The lattice parameter a of CaMgCuO3 (Imm2) is to be brought to 2.9780 Å, within 0.0070 Å, by adjusting the pressure. All runs use PBEsol in Quantum ESPRESSO. Only the settings 0, 4, 8 and 12 GPa are accessible to the calculations.

At 12 GPa, the initial calculation yields 2.9392 Å. At this stage the result is too low. It is known that pressure usually shortens the lattice parameters. The search therefore moves to 8 GPa, where the value is 2.9782 Å. With this result inside the tolerance, the search stops.